## Finding the biaxial strain in the (100) plane at which Bi3SbTe5Se (Cm) reaches a wanted mean nearest-neighbour distance

At which biaxial strain in the (100) plane does the mean nearest-neighbour distance of Bi3SbTe5Se (Cm) reach 2.9792 Å, within 0.0010 Å? We answer this with PBE+D3(BJ) calculations in VASP 6.6.1. Runs can be performed at -3, -2, -1 and 0 %, but not at any intermediate setting.

At 0 %, the first result is 3.0038 Å. So far the value is too high. We know that stretching a crystal usually moves its atoms apart, so the search continues with −1 % and obtains 2.9980 Å.

Not far enough yet. Continuing to −2 % gives 2.9900 Å. Drawing a straight line through the latest two points puts the target near −3.4 %. At −3 %, the closest setting, the result is 2.9785 Å. That result meets the target of 2.9792 Å within the tolerance, and we stop after four runs.